## Al4SbAsP2 (Pmm2): reaching a target minimum optical phonon frequency by varying the pressure

Here I looked for the pressure that gives Al4SbAsP2 (Pmm2) a minimum optical phonon frequency of 51 cm⁻¹, allowing a deviation of 1 cm⁻¹. All runs used PBEsol in GPAW. Since the calculations can only be done at 0, 2, 4 and 8 GPa, the question really comes down to which of these settings gets closest.

A first run at 0 GPa gives 68 cm⁻¹. Starting at an extreme setting has a useful consequence here: the value was too high, so every remaining candidate lies on the same side. The next run used 4 GPa and returned 61 cm⁻¹. If the value changed linearly, the target would be reached near 9.7 GPa. So the next run is at 8 GPa, the nearest setting available, giving 51 cm⁻¹. This result is within the tolerance, which ends the search.